# Candidates for a given band gap from crystals that contain silicon

Among 14 crystals that contain silicon, which one has a band gap of 1.053 eV? The tolerance is 0.200 eV. Candidates are calculated one after another with revTPSS in VASP. Earlier calculations provide one mean nearest-neighbour distance per candidate. The table lists these values.

```
candidate       structure  mean nearest-neighbour distance (Å)
NbCoSi       half-Heusler                                2.416
SiC              wurtzite                                1.883
SiGe                   Cm                                2.390
Ti2WSi2            P4/mbm                                2.455
SiSn                 P3m1                                2.600
Th2SiGeO8           I-4m2                                1.819
Sr2SiO4            I4/mmm                                2.037
Co2Pt2SiGe3            Pm                                2.347
SiC                   R3m                                1.885
ZrTiSi2Ge2           F222                                2.632
Ti3VSi4Ge4           Imm2                                2.626
TaNi3Si3Ge             Pm                                2.353
Si3Ge                P3m1                                2.371
TiSi3O8              P2/m                                1.805
```

Among crystals that contain silicon, a larger mean nearest-neighbour distance mostly goes with a smaller band gap. The search uses this rule to choose the next candidate. The calculation for Ti3VSi4Ge4 comes first. It yields 0.000 eV. The target is higher than this result. A candidate with a smaller mean nearest-neighbour distance is therefore chosen. NbCoSi, at 2.416 Å, gives 0.919 eV. This is the crystal that was looked for. No further candidates need to be checked.